## Search among crystals that contain tungsten for a target formation energy

PW91 calculations in SIESTA 5.4.2 are run one candidate at a time to find which of 9 crystals that contain tungsten has a formation energy of 0.45 eV/atom, within 0.10 eV/atom. Known values of mean atomic mass for all candidates are as follows.

| candidate | structure | mean atomic mass (u) |
|---|---|---|
| HfWO5 | I4mm | 63.19 |
| Re7W | Pmmm | 185.91 |
| MgW2 | cubic Laves | 130.66 |
| TiAl4W | Amm2 | 56.61 |
| TiWCN | R3m | 64.43 |
| Nb3WO8 | Pmmm | 49.21 |
| NbW2O8 | Cmmm | 53.51 |
| WMoO5 | I4mm | 51.40 |
| WSi | CsCl type | 105.96 |

In earlier results for crystals that contain tungsten, crystals with a higher mean atomic mass mostly show a higher formation energy, and the candidates are chosen accordingly. The search begins with WSi, which gives 0.18 eV/atom. Since the result is too low, MgW2 is chosen for its higher mean atomic mass (130.66 u). It gives 0.50 eV/atom. With the target of 0.45 eV/atom met within the tolerance, this crystal is the one that was looked for.